This entry searches 13 crystals of two elements for a density of 6.14 g/cm³ within 0.40 g/cm³. Each candidate is calculated in turn with LDA in VASP 6.6.1. For every candidate the mean atomic mass is available beforehand:

| candidate | structure | mean atomic mass (u) |
|---|---|---|
| NiHg4 | Im-3m | 172 |
| GeBr2 | CdI2 type | 77 |
| EuO | rock salt | 84 |
| ScCu3 | Fm-3m | 59 |
| TeH | rock salt | 64 |
| LiTi3 | Cu3Au type | 38 |
| CdTe | I-4m2 | 120 |
| FeGe | P2_13 | 64 |
| MnAu2 | I4/mmm | 150 |
| HgTe | wurtzite | 164 |
| BaO2 | I4/mmm | 56 |
| Mo2C | Pbcn | 68 |
| Ca3Mg | Cu3Au type | 36 |

Earlier results for crystals of two elements show that those with a higher mean atomic mass mostly have a higher density. This trend guides the choice of candidates, and it applies only to crystals of two elements.

ScCu3 comes first and gives 7.40 g/cm³.

The result exceeds the target. Next is LiTi3, whose mean atomic mass is lower at 38 u, and it gives 4.12 g/cm³.

A straight line through the last two results puts the target at a mean atomic mass of about 51 u. BaO2 comes nearest among those left (56 u) and gives 5.92 g/cm³.

This crystal is the one that was looked for. No further candidates are checked.